This search goes through 12 crystals that contain chlorine, calculating one volume per atom at a time with PBEsol in Quantum ESPRESSO 7.5, until one comes within 0.900 Å³ of 30.413 Å³. For every candidate, the mean atomic mass is already known. It is given in the following table.

| candidate | structure | mean atomic mass (u) |
|---|---|---|
| Li5BrCl4 | R-3m | 26 |
| Mg2MoN2Cl | P-6m2 | 35 |
| Cs4HfSnCl12 | R-3m | 70 |
| CsLiAu2Cl6 | I-4m2 | 75 |
| CsRbGe2Cl6 | P4/mmm | 58 |
| LiCl | zinc blende | 21 |
| Cs2Pb2I3Br2Cl | Fmmm | 126 |
| K2GaAuCl6 | Fm-3m | 56 |
| ZrBN2Cl | I-4m2 | 33 |
| NaCl | P6_3/mmc | 29 |
| Ba2MgI2Cl4 | I4/mmm | 77 |
| LiAg3Cl4 | Pm-3m | 59 |

Earlier results for crystals that contain chlorine show that those with a higher mean atomic mass mostly have a larger volume per atom. We use this to guide the choice of the next candidate.

We begin with ZrBN2Cl. Its volume per atom comes out as 13.515 Å³.

That is too low. Moving to a higher mean atomic mass, we take Ba2MgI2Cl4, whose mean atomic mass is 77 u. Its result is 36.058 Å³.

The linear estimate from the last two results is a mean atomic mass of about 66 u. The closest remaining candidate is Cs4HfSnCl12, with 70 u, and it yields 30.736 Å³.

Since this is close enough to 30.413 Å³, we have found the crystal and stop here after three runs.